Calculations with PBEsol in ABINIT were used to find the strain along [111] under uniaxial stress that brings the volume per atom of HfN (rock salt) to 11.337 Å³ within 0.005 Å³. Within this data set, the setting takes the values -0.8, 0, +0.8 and +1.6 % only.

The initial calculation at 0 % yields 11.370 Å³.

The value obtained so far is too high, and stretching a crystal usually gives it more volume. The search therefore moved to -0.8 %, where the result is 11.337 Å³.

This meets the target within the tolerance, so the search terminates.